The candidates are 9 crystals of space group P4/mmm. The goal is a minimum direct gap of 4.7 eV, within 0.1 eV. We calculate the minimum direct gap of one candidate after another, with MS2 in GPAW 26.7.0.

Earlier calculations give the mean nearest-neighbour distance of each candidate. The table lists them.

```
candidate,mean nearest-neighbour distance (Å)
ScInN2,2.28
TiPbSO2,2.23
HfTeF2,2.24
CaTiSO2,2.20
InHF2,1.98
ScHF2,1.98
YHF2,2.15
GaHF2,1.81
Pb2SeS,3.02
```

Among crystals of space group P4/mmm, earlier results link mean nearest-neighbour distance and minimum direct gap. A larger mean nearest-neighbour distance mostly means a smaller minimum direct gap. We pick candidates on that basis.

1. We begin with Pb2SeS and get 0.2 eV.
2. The result is below the target. We pick a crystal with a smaller mean nearest-neighbour distance. This is YHF2, at 2.15 Å. It gives 4.8 eV.

So this is the crystal we wanted. It meets 4.7 eV.